### Searching among crystals that contain calcium for a crystal with a chosen formation energy

Which of 8 crystals that contain calcium has a formation energy of −3.002 eV/atom, to within 0.070 eV/atom? The formation energy is calculated for one candidate after another with PBEsol in VASP.

From earlier calculations, mean nearest-neighbour distance is already known for each candidate:

```
candidate,structure,mean nearest-neighbour distance (Å)
CaMgMnO4,I4mm,1.9198
CaTiFe2O6,R3,1.9539
Ca2ScPO6,I4/m,1.8930
Ca3MnReS7,I4mm,2.4237
CaZn2,Imma,2.7517
CsKCa2Sb2,Pmmm,3.3114
RbCaI3,Pnma,3.2025
CaTiN2,P-6m2,2.1636
```

In earlier results for crystals that contain calcium, mean nearest-neighbour distance and formation energy mostly rise together: a larger mean nearest-neighbour distance goes with a higher formation energy. This guides the choice. Starting with CaMgMnO4, the calculation gives −2.333 eV/atom. Too high. Next is Ca2ScPO6, whose mean nearest-neighbour distance of 1.8930 Å is smaller, with a result of −3.010 eV/atom. The search is complete after two runs, since this crystal meets the target.